### The lattice parameter c of ZrTiSe4 (P-4m2) as a function of pressure

We want to find the pressure at which ZrTiSe4 (P-4m2) has a lattice parameter c of 6.5029 Å, to within 0.0040 Å. The calculations use PET-OMAD-S in UPET 0.3.1. Only the settings 0, 0.5, 1 and 2 GPa can actually be computed here.

At 0.5 GPa, the first result is 6.5248 Å. The current value is too high. From physics, pressure usually shortens the lattice parameters, so the search moves on to 2 GPa. The result is 6.4689 Å. From a linear estimate, the target should lie near 1.09 GPa. The closest setting available is 1 GPa, giving 6.5052 Å. This is within the tolerance, and no further runs are needed.